## Screening crystals that contain manganese by formation energy

The task is to find, among 13 crystals that contain manganese, one whose formation energy is -2.04 eV/atom within 0.08 eV/atom. The formation energy comes from PBEsol calculations in Quantum ESPRESSO, run for one candidate at a time.

For each candidate, the mean nearest-neighbour distance from earlier calculations is as follows.

<table>
<tr><th>candidate</th><th>structure</th><th>mean nearest-neighbour distance (Å)</th></tr>
<tr><td>Ba2MnHgO4</td><td>P4/mmm</td><td>2.24</td></tr>
<tr><td>MnCoNi2</td><td>P3m1</td><td>2.40</td></tr>
<tr><td>Mn3Ga2Co3N2</td><td>Pmmm</td><td>1.99</td></tr>
<tr><td>Mn2Ni5Pt</td><td>P4/mmm</td><td>2.49</td></tr>
<tr><td>MnCoNi3Pd3</td><td>P-4m2</td><td>2.58</td></tr>
<tr><td>MgMnO3</td><td>I4/mcm</td><td>1.91</td></tr>
<tr><td>MnNiRhSn</td><td>F-43m</td><td>2.64</td></tr>
<tr><td>VMnSi2</td><td>P2_1</td><td>2.31</td></tr>
<tr><td>Mn2CoNiSb2</td><td>R3m</td><td>2.49</td></tr>
<tr><td>MgSc4MnSe8</td><td>F-43m</td><td>2.56</td></tr>
<tr><td>TiMnSb</td><td>P6_3/mmc</td><td>2.64</td></tr>
<tr><td>CaMnCoP2</td><td>I-4m2</td><td>2.36</td></tr>
<tr><td>Mn4Co2SiGe</td><td>P-4m2</td><td>2.41</td></tr>
</table>

The choice follows a trend seen in earlier results for crystals that contain manganese: those with a larger mean nearest-neighbour distance mostly have a higher formation energy as well. The search begins with MnCoNi3Pd3, which gives -0.01 eV/atom. Too high. The next candidate is MgMnO3, whose mean nearest-neighbour distance is smaller at 1.91 Å, and it gives -2.02 eV/atom. That is within the tolerance, so this crystal is the one being looked for.